## Adjusting the pressure to set the lattice parameter c of HfTaNb2Si4 (Pmmm)

Using VASP 6.6.1 with PBE, we search for the pressure at which the lattice parameter c of HfTaNb2Si4 (Pmmm) comes to 7.475 Å within 0.020 Å. The choice is restricted to the settings 0, 5, 10 and 20 GPa, since runs are possible at these values only.

The first run, at 0 GPa, gives 7.614 Å. It is well established that pressure usually shortens the lattice parameters. With the current value too high, the sensible next choice is 10 GPa, and it yields 7.508 Å. That moved toward the target without reaching it, so the next run goes further, to 20 GPa, and gives 7.418 Å. No available setting works here. The neighbouring settings 10 GPa and 20 GPa bracket the target of 7.475 Å, yet both miss it by more than the tolerance. The closest result comes from 10 GPa, at 7.508 Å. Drawing a straight line between the two results puts the target at roughly 13.7 GPa.